## Tuning the maximum zone-centre vibration frequency of GaAs (zinc blende) by share of Ga replaced by In

Calculations with PET-OMAD-S, run in UPET 0.3.1, were set up to find the share of Ga replaced by In at which the maximum zone-centre vibration frequency of GaAs (zinc blende) reached 236 cm⁻¹, give or take 2 cm⁻¹. Only a fixed set of settings was available for the simulations: 0, 25, 50, 75 and 100 %.

Starting at 75 %, the calculation returned 225 cm⁻¹. The value was below the target, but one run gave no direction, so the next was made at 25 %, giving 244 cm⁻¹. Fitting a straight line to the last two runs gave an estimate of about 46 %. The closest available setting was 50 %, and it yielded 236 cm⁻¹. That was close enough to 236 cm⁻¹, and the search ended after three runs.

Each run mentioned above is listed here in the order in which it was done.

```
share replaced (%)  max. vibration at Γ (cm⁻¹)
75                                         225
25                                         244
50                                         236
```